I search for the biaxial strain in the (010) plane that gives ZrTiO4 (Pc) a minimum direct gap of 2.934 eV (tolerance 0.002 eV), calculating with LDA in VASP. Runs are possible at -3.6, -2.4, -1.2 and 0 % only, so I have to work with those points.

The first setting I try is 0 %. Result: 2.939 eV. With the first run at an end of the range and its value too high, only settings on one side remain. I tried -1.2 % and got 2.933 eV.

Close enough to 2.934 eV. I stop the search after two runs. From interpolation between the runs, 2.934 eV itself would fall at about -1.00 %.